## A search over biaxial strain in the (10-10) plane for the wanted volume per atom of AlGaInP3 (P3m1)

Take AlGaInP3 (P3m1). We change its biaxial strain in the (10-10) plane until the volume per atom is 22.5 Å³, within 0.1 Å³. The calculations are PBEsol, done in VASP. The catch is that runs exist for -1, 0, +1 and +2 % and for nothing in between.

The search begins at 0 %, which gives 21.9 Å³. Right now we are too low. From physics, stretching a crystal usually gives it more volume. So the next run should use +1 %. That run gives 22.2 Å³. Use the last two points for a linear estimate. That gives about +2.0 %. The available setting nearest to it is +2 %, with 22.5 Å³. This meets the target 22.5 Å³ within the tolerance. No more runs are needed.